Worked exercise: from a list of 11 crystals of space group R-3m, identify one with a shear modulus of 61 GPa, give or take 5 GPa. The calculations use PET-MAD-S 1.6 in UPET and are done one by one.

For each candidate the mean nearest-neighbour distance has been calculated before, and the values are listed in the table.

\begin{tabular}{lr}
\hline
candidate & mean nearest-neighbour distance (Å) \\
\hline
CsLaTe2 & 3.402 \\
WMo & 2.708 \\
BaSrF4 & 2.539 \\
Ti6NbN7 & 2.123 \\
ZnGeTe2 & 2.903 \\
VMoC2 & 2.113 \\
Hf5SiN8 & 2.038 \\
InCuTe2 & 2.864 \\
MgAl & 2.967 \\
YGaN2 & 2.255 \\
Mg4GaBi & 2.766 \\
\hline
\end{tabular}

Previous results for crystals of space group R-3m suggest that a larger mean nearest-neighbour distance generally accompanies a lower shear modulus. The choice of candidate is guided by this.

Starting with Hf5SiN8, the calculation gives 94 GPa. Since the value is too high, we choose YGaN2, with a larger mean nearest-neighbour distance of 2.255 Å, and obtain 60 GPa. That matches the target of 61 GPa, so this crystal is the one sought.